Task: find the biaxial strain in the (010) plane at which the density of AlIn2Cu3O6 (C2/m) reaches 5.878 g/cm³, within 0.020 g/cm³. Calculations use PBEsol in GPAW. The search is confined to 0, +1.5, +3 and +4.5 %, since runs are possible at these settings only.

The initial calculation is made at +4.5 % and returns 5.761 g/cm³. Status: the value is too low. It is known that stretching a crystal usually lowers its density. Setting +1.5 % lies on the side this indicates, and its result is 5.974 g/cm³. A straight line through the last two runs reaches the target at about +2.9 %. The nearest available setting, +3 %, gives 5.869 g/cm³. This agrees with the target within tolerance, which ends the search.